### Which of the films with (110) faces has the surface energy I want?

Among 11 films with (110) faces I want to find one with a surface energy of 0.516 J/m², within 0.080 J/m². The surface energy is computed with MACE-MPA-0+D3(BJ) in MACE 0.3.16 for one candidate after another. The table below lists the mean nearest-neighbour distance of every candidate, taken from earlier calculations.

```
candidate	crystal structure	film	mean nearest-neighbour distance (Å)
CdSe(110)	zinc blende	6.6 Å	2.62
SrCaPCl(110)	P4/mmm	12.1 Å	2.87
GeSnO4(110)	I4_1md	4.7 Å	1.88
ZrSiO4(110)	I4_1/amd	9.4 Å	1.73
HgS(110)	zinc blende	4.2 Å	2.49
NbAlFe2(110)	Heusler	8.4 Å	2.50
CdTe(110)	zinc blende	4.7 Å	2.78
SrLi4N2(110)	I4_1/amd	6.7 Å	1.98
NbFeSb(110)	half-Heusler	4.2 Å	2.47
MgZnO2(110)	P4/mmm	4.2 Å	2.12
AlSb(110)	zinc blende	4.4 Å	2.64
```

Earlier results for films with (110) faces show that those with a larger mean nearest-neighbour distance mostly have a lower surface energy. I use this to guide my choice.

My first choice is CdTe(110), with a result of 0.306 J/m². That is too low, so I turn to a crystal with a smaller mean nearest-neighbour distance: CdSe(110), at 2.62 Å. It gives 0.464 J/m². The result lies within the tolerance of the target, which makes this the crystal I wanted.